# The strain normal to the plane of Cu2HgGeS4 (I-42m) versus the biaxial strain in the (001) plane, and where it meets the target

To find the biaxial strain in the (001) plane at which the strain normal to the plane of Cu2HgGeS4 (I-42m) comes to 3.100 % (within 0.300 %), I ran SevenNet-0 calculations in SevenNet 0.13.0. Settings other than -2, -1, +1 and +2 % could not be run, so only those values are covered.

The first run, at -1 %, gives 1.453 %. The value so far is too low. Since a crystal that is stretched in a plane usually gets thinner across it, the next setting to try is -2 %, which gave 2.945 %. That matches 3.100 % within tolerance, so the search is done.